### Tuning the density of GaCuSe2 (I-42d) through the share of Se replaced by S

Our aim is to find the share of Se replaced by S at which GaCuSe2 (I-42d) has a density of 4.6 g/cm³, within 0.1 g/cm³. To this end we carry out a series of PET-OMat-S calculations in UPET. We should keep in mind that runs are possible only at 0, 25, 50, 75 and 100 %.

The search opens with a run at 0 %, which gives 5.3 g/cm³. A value that is too high at an end of the range tells us which way to go, since settings exist on one side only. The next step is 25 %, and this run gives 5.1 g/cm³. Since the last step helped but did not reach the target, we go further, to 50 %, where the calculation gives 4.9 g/cm³. We are moving in the right direction but have not gone far enough. Continuing to 100 %, we obtain 4.3 g/cm³. A straight line through the last two runs reaches the target at about 75 %. The nearest available setting is 75 %, which gives 4.6 g/cm³. This meets the target of 4.6 g/cm³ within the tolerance, which brings the search to an end.